Target: a density of 7.38 g/cm³ (tolerance 0.01 g/cm³) for PbS (rock salt), to be reached by adjusting the biaxial strain in the (111) plane. Method r2SCAN, code unnamed. No settings other than -2, -1, 0, +1 and +2 % can be run.

The search begins at 0 %, which gives 7.45 g/cm³.

Stretching a crystal usually lowers its density. With the value too high, +2 % is the next setting, and it yields 7.32 g/cm³.

A linear estimate from the last two runs puts the target near +1.1 %. The next run is at +1 %, the closest setting available, and gives 7.38 g/cm³.

That meets the target of 7.38 g/cm³. Search complete.